For Li6WSiTe8 (P-42m), the goal is a strain normal to the plane of -0.101 %, with a tolerance of 0.020 %. The setting to vary is the biaxial strain in the (001) plane, and each run is a PET-MAD-S 1.6 calculation in UPET 0.3.1. The available runs cover -1.6, -0.8, +0.8 and +1.6 % and nothing in between.

At -0.8 %, the first calculation yields 0.138 %.

It is known that a crystal that is stretched in a plane usually gets thinner across it. With the current value too high, the search moves to +1.6 % and obtains -0.183 %.

A linear estimate based on the last two runs lands at about +0.99 %, so the next run uses +0.8 %, the nearest available setting. It gives -0.100 %.

With the target reached within the tolerance, no further runs are needed. In total the search took three runs.

Listed below, in order of execution, are the runs that the text has just walked through.

```
strain (%)  normal strain (%)
-0.8                    0.138
1.6                    -0.183
0.8                    -0.100
```